## Protocol: setting the density of CeO2 (fluorite) through the pressure

At which pressure does the density of CeO2 (fluorite) reach 7.309 g/cm³, within 0.010 g/cm³? This is answered by calculations with PBEsol in GPAW. Within this protocol, a run can be made at each of 0, 2, 4 and 6 GPa, and at no setting outside this list.

Starting at 0 GPa, the result is 7.241 g/cm³. The value so far is too low. Since pressure raises the density, the next run moves to 2 GPa, which gives 7.315 g/cm³. The deviation from the target is now within the tolerance. The search therefore ends after two runs.